The task is to determine the share of Mo replaced by Au that brings the lattice parameter a of Mo (bcc) to 3.1500 Å ± 0.0050 Å, by calculations with EAM in LAMMPS. Calculations are available only at 0, 25, 50, 75 and 100 %.

At 100 %, the starting point, the result is 3.2557 Å. A value too high at the extreme setting leaves settings on one side only. Of these, 75 % comes next. Its result is 3.2508 Å. Since the last change fell short of the target, the search goes further, to 50 %. It yields 3.2162 Å. A linear estimate from the last two results puts the target near 2 %. The closest setting available, 0 %, gives 3.1501 Å. The target is reached at 0 %, which gives 3.1501 Å.